## Screening of crystals that contain silver for a set Young's modulus

The aim is to find, among 8 crystals that contain silver, one with a Young's modulus of 116 GPa, within 4 GPa. Candidates are calculated one at a time with PBEsol in the unnamed code.

From earlier calculations, the volume per atom is known for every candidate:

```
candidate              volume per atom (Å³)
AgPtMo2 (Pmm2)                       15.240
AlGaAg2S4 (P3m1)                     18.109
ZrAlCuAg (P4mm)                      16.135
Na2Ag3Cl5 (C2/m)                     20.831
BaSrAgSbO6 (I-4)                     13.865
ZnAgPt2 (Pmmm)                       14.909
InAgAu (half-Heusler)                21.538
Ag2SnSeS2 (Cmc2_1)                   24.652
```

Earlier results for crystals that contain silver show that those with a larger volume per atom mostly have a lower Young's modulus, and this guides the choice.

First, Ag2SnSeS2 is calculated, giving 38 GPa. Since the result is too low, Na2Ag3Cl5 is chosen for its smaller volume per atom (20.831 Å³). It gives 31 GPa. The result for Na2Ag3Cl5 moved away from the target, against the rule of thumb, so volume per atom is not all that counts. The search goes on. ZrAlCuAg follows, as its volume per atom of 16.135 Å³ is smaller and the last result was too low. The result is 114 GPa. That value lies within the tolerance, and the search among crystals ends here after three runs.